Which of 11 crystals that contain strontium has an elastic constant C13 of 63.19 GPa, within 2.00 GPa? We calculate the elastic constant C13 one candidate at a time with r2SCAN in the unnamed code. The candidates and their volumes per atom, known from earlier calculations, appear in the table.

```
candidate    structure  volume per atom (Å³)
Sr3GaN3         P6_3/m                19.169
SrWO4         I4_1/amd                16.903
BaSr2CaSb2O       I4mm                31.349
Sr2SnBiP2         P4mm                29.632
Ba2SrRuO6          R-3                15.548
SrCaS2          P4/mmm                25.465
SrMnSO6           P312                11.682
SrCdSnH2          P3m1                19.408
SrNiWAs2         I-4m2                20.165
SrMnTeO6          P312                13.450
SrCuN         P6_3/mmc                15.090
```

The search relies on earlier results for crystals that contain strontium, in which a larger volume per atom mostly comes with a lower elastic constant C13. For SrCaS2, the first candidate, we get 21.04 GPa. The last value lies below the target, so the next candidate needs a smaller volume per atom. We choose SrMnTeO6 (13.450 Å³), which gives 59.19 GPa. The linear estimate through the last two points is a volume per atom of 12.190 Å³. The nearest candidate still open is SrMnSO6, with 11.682 Å³. The result is 64.30 GPa. This is the crystal in question, and the search ends after three runs.